The task was to find, by calculation with PBE in VASP, the share of Te replaced by Se at which TeO3 (Pnma) has a lattice parameter c of 4.8771 Å within 0.0100 Å. I should say that runs are possible at 0, 25, 50, 75 and 100 % and at nothing in between.

The first run, at 50 %, gave 4.9656 Å. That is too high, and from one run alone it isn't clear which way to go, so the second run was at 25 %. It gave 5.0411 Å. A linear estimate from the last two runs gives about 79 %. The next run was therefore at 75 %, the nearest available setting, with a result of 4.9123 Å. A straight line through the last two runs reaches the target at about 89 %. The nearest setting available is 100 %, which gave 4.8404 Å. The closest result comes from 75 %, at 4.9123 Å, and it still lies outside the tolerance. The target of 4.8771 Å sits between the results for 75 % and 100 %, two neighbouring settings, and a straight line between those results would reach it at about 87 %.